Among 12 crystals that contain gallium, the one with a minimum direct gap of 2.8 eV, within 0.1 eV, is sought. The minimum direct gap is calculated for one candidate at a time, with SCAN in VASP 6.6.1. Relaxation of the structures was done beforehand, with PBEsol. The candidates are listed below, with their known mean atomic mass.

| candidate | mean atomic mass (u) |
|---|---|
| Al2Ga2InSb5 (Imm2) | 92 |
| GaCuSe2 (I-42d) | 73 |
| AlGa3As3P (Pm) | 61 |
| GaSb4N5 (R3m) | 63 |
| GaCd2AgS4 (Pmn2_1) | 66 |
| GaIn3N4 (P6_3mc) | 59 |
| MgGaInO4 (Imma) | 39 |
| Al2GaIn2P5 (Cm) | 51 |
| ScAlGa2N4 (P-42m) | 33 |
| GaAgO2 (I-42d) | 52 |
| Al3GaP4 (P-43m) | 34 |
| GaInSeS (Pmn2_1) | 74 |

For crystals that contain gallium, earlier results indicate that a higher mean atomic mass mostly goes with a smaller minimum direct gap. The candidates are chosen with this in mind. First, GaIn3N4 is calculated. The result is 0.4 eV. The value is too low. The next candidate, ScAlGa2N4, has a lower mean atomic mass (33 u). For it, 3.3 eV is obtained. From a straight line through the last two results, about 37 u is expected for the mean atomic mass. MgGaInO4 is nearest among those left, with 39 u. It gives 2.8 eV. With this crystal, the search is complete after three runs.